Calculations with r2SCAN in the unnamed code were made to find at which strain along [001] under uniaxial stress the maximum zone-centre phonon frequency without LO shift of LaFeSi (P4/nmm) would come to 381 cm⁻¹, with a tolerance of 1 cm⁻¹. No settings other than -4.5, -3, -1.5 and 0 % could be used for the runs.

The search began at 0 %, where the value came out at 384 cm⁻¹. The first run used the extreme setting at one end of the available range, and its value was already too high. Only settings on one side of it could therefore bring the value down, and the next run used -3 %, which gave 378 cm⁻¹. The last two runs, joined by a straight line, pointed to about -1.5 %. The next run was therefore made at -1.5 %, the nearest setting available, and gave 381 cm⁻¹. With this value inside the tolerance, the search was complete after three runs.